Which of 12 crystals that contain lithium has an effective electron mass of 0.432 mₑ, within 0.050 mₑ, is determined with PBEsol in VASP, the effective electron mass being calculated for one candidate at a time. Earlier calculations give the following values of the band gap for the candidates.

| candidate | band gap (eV) |
|---|---|
| Li4BrCl3 (C2/m) | 5.466 |
| LiTlCl3 (Fm-3m) | 0.528 |
| LiBiTeSe (Pmn2_1) | 0.752 |
| NaLiS2 (P-3m1) | 1.127 |
| Rb4LiF5 (R-3m) | 5.621 |
| Li4PbO4 (Cmcm) | 1.482 |
| Li2BeSiO4 (C222_1) | 5.653 |
| LiTi2InO6 (R3) | 3.350 |
| KLiO2 (P6_3/mmc) | 2.568 |
| Rb2LiVS4 (Fddd) | 1.534 |
| LiSbSeO (R3m) | 1.269 |
| LiAg2PS4 (I-42m) | 1.645 |

Earlier results for crystals that contain lithium indicate that a larger band gap mostly comes with a larger effective electron mass, and the candidates are chosen with this in mind. For LiSbSeO, taken first, the effective electron mass is found to be 0.375 mₑ. This is too low, so a crystal with a larger band gap is taken next: Li4PbO4, with 1.482 eV. It gives 0.466 mₑ. The crystal sought is thus found after two runs.